There are 10 crystals of two elements to choose from. The aim is a refractive index of 2.88, within 0.05. Candidates are calculated one after the other with PBEsol in Quantum ESPRESSO 7.5.

Earlier calculations give the band gap of each candidate. The table lists them.

```
candidate          band gap (eV)
BeSe (NiAs type)           0.437
BeO (wurtzite)             7.523
AlP (zinc blende)          1.449
ZrO2 (Pca2_1)              3.864
LiC (Immm)                 3.165
CsCl (rock salt)           4.887
GeO2 (I4_1/amd)            2.381
KBr (rock salt)            4.340
KBr (CsCl type)            3.991
GeO2 (P3_121)              3.376
```

Earlier results for crystals of two elements help here. In them, band gap and refractive index mostly move in opposite directions. The choice of candidate follows from this.

KBr (CsCl type) is the first candidate. It gives a refractive index of 1.73.

Since the result is too low, the next candidate has a smaller band gap. It is AlP, whose band gap is 1.449 eV. The calculation gives 2.89.

This crystal meets the target within the tolerance. No further candidates are needed.